Which biaxial strain in the (001) plane brings the strain normal to the plane of ZrCuSiAs (P4/nmm) to 0.9 %, within 0.2 %? r2SCAN calculations in VASP give the answer. Calculations can be done at -2, -1, +1 and +2 % and at no other settings.

Starting at +2 % gives -1.8 %. The value so far is too low. Since a crystal that is stretched in a plane usually gets thinner across it, the next run uses +1 %, which gives -0.9 %. Drawing a straight line through the last two results puts the target near -1.0 %. The closest available setting is -1 %, which gives 0.9 %. This meets the target of 0.9 % within tolerance, and no further runs are needed.